We calculate the density of Fe2CoNi2 (I4mm) with PBEsol in VASP at several values of the strain along [001] under uniaxial stress, and stop when it reaches 9.00 g/cm³ within 0.01 g/cm³. We restrict the search to -3.6, -2.4, -1.2 and 0 %, since the setup allows runs at these settings only.

Our first run uses 0 % and returns 8.96 g/cm³.

The result so far is too low. Since stretching a crystal usually lowers its density, the search moves to −1.2 %, which gives 9.00 g/cm³.

The value is close enough to 9.00 g/cm³, so no further runs follow.